## Finding the biaxial strain in the (10-10) plane that gives Mg6SeS5 (P3m1) a chosen in-plane stress

We want to find the biaxial strain in the (10-10) plane at which Mg6SeS5 (P3m1) has an in-plane stress of -0.633 GPa, with a tolerance of 0.200 GPa. To do this, we run PBEsol calculations in VASP at several settings. The available settings are -2, -1, +1 and +2 %. Any answer therefore has to be one of these values.

At +2 %, the starting point, the calculation yields 1.560 GPa. The result so far is too high. Since more stretching needs more tensile stress, the next setting should lie on the side that corrects this, so we ran +1 %, which gave 0.773 GPa. Assuming the result changes linearly through the last two runs, the target lies at about -0.8 %. Using the nearest possible setting, -1 %, we obtain -0.759 GPa. That is close enough to the target of -0.633 GPa, and no further runs were needed. In total the search took three runs.